Screening crystals that contain indium for a prescribed formation energy

Among 12 crystals that contain indium, we seek one with a formation energy of -2.430 eV/atom within 0.090 eV/atom. The formation energy is calculated for one candidate at a time with PBE in CP2K.

The table below lists the previously known mean atomic mass of each candidate.

\begin{tabular}{lrr}
\hline
candidate & structure & mean atomic mass (u) \\
\hline
ScAlIn2N4 & P2/m & 44.70 \\
ScInO3 & R32 & 41.55 \\
Hf4Ta2In5 & C2/c & 150.00 \\
AlInSi2O7 & C2/m & 28.18 \\
Ti3In & P6\_3/mmc & 64.61 \\
Ga2In2Sb2AsP & Pm & 89.81 \\
InCu & CsCl type & 89.18 \\
YAlIn2N4 & I-42m & 50.19 \\
Y2AlGa2InN6 & P1 & 45.26 \\
AlInPt & half-Heusler & 112.29 \\
YAlInP3 & I4mm & 53.94 \\
AlGaIn2N4 & I-42m & 47.80 \\
\hline
\end{tabular}

Earlier results for crystals that contain indium show that those with a higher mean atomic mass mostly also have a higher formation energy. This tendency guides the choice of candidates.

We begin with ScAlIn2N4, for which the formation energy comes out as -0.530 eV/atom. The result being too high, the search proceeds to AlInSi2O7, whose mean atomic mass of 28.18 u is lower. It returns -2.453 eV/atom. Its result meets the target of -2.430 eV/atom, so this is the crystal that was looked for.